Tuning LaYAl2O6 (R32) to a chosen density by varying the biaxial strain in the (0001) plane

We want to find the biaxial strain in the (0001) plane that brings the density of LaYAl2O6 (R32) to 5.60 g/cm³, give or take 0.02 g/cm³, using MACE-MPA-0 in MACE. Runs can be done at -2.4, -1.2, 0, +1.2 and +2.4 %, but not at any setting in between or beyond.

A first calculation at 0 % yields 5.80 g/cm³. The value we have is too high, and we know that stretching a crystal usually lowers its density. That points us to +2.4 %. This run gives 5.59 g/cm³. That meets the target of 5.60 g/cm³. The search is complete after two runs. For exactly 5.60 g/cm³, interpolation between the runs gives a setting of about +2.29 %.